We have 9 crystals of space group Pmm2. We want one with a Debye temperature of 255 K, give or take 8 K. Each candidate is calculated in turn, using PET-OMat-S in UPET 0.3.1.

The table below lists the mean nearest-neighbour distance for each candidate. These values come from earlier calculations.

```
candidate	mean nearest-neighbour distance (Å)
HfTiCuAs3	2.6459
MnFe2Ni6Pd3	2.5770
Cu4Ag3Pt	2.6576
Rb2Li2SeS	2.8369
MnNiPd2	2.6193
Sc2ZrNbAg4	2.9264
TiTa2NbN4	2.2119
TiAlAg6	2.8481
Ag2AuIr	2.8120
```

For crystals of space group Pmm2, past results show a trend. When the mean nearest-neighbour distance is larger, the Debye temperature is mostly lower. We let this guide the search.

1. First up: Rb2Li2SeS. We get a Debye temperature of 239 K.
2. To bring the value up, the next candidate has a smaller mean nearest-neighbour distance: Ag2AuIr (2.8120 Å). The result is 184 K.
3. The result for Ag2AuIr moved away from the target. This goes against the rule of thumb. So the mean nearest-neighbour distance is not all that counts. We carry on. With the result below the target, the search moved to Cu4Ag3Pt, whose mean nearest-neighbour distance is smaller at 2.6576 Å, and obtained 253 K.

That is our crystal. In total we made three runs.